**Solution: the thickness of a hydrogen-capped film with (0001) faces needed for a given band gap of Ge (P6_3/mmc)**

We look for the thickness of a hydrogen-capped film with (0001) faces that brings the band gap of Ge (P6_3/mmc) to 0.8 eV, allowing a deviation of 0.1 eV. Each run uses r2SCAN in GPAW 26.7.0. Runs are possible at 6.6, 9.9, 13.2 and 16.5 Å and at no other setting.

The first run, at 9.9 Å, gives 0.5 eV. This is too low, and a single run does not show which way to go, so a second run is made at 16.5 Å. It gives 0.3 eV. The last step went the wrong way, so the next run is at 6.6 Å, on the other side. It gives 0.8 eV. That result is close enough to 0.8 eV, and the search stops after three runs.

The table below lists every run described above, in the order in which it was made.

| thickness (Å) | band gap (eV) |
|---|---|
| 9.9 | 0.5 |
| 16.5 | 0.3 |
| 6.6 | 0.8 |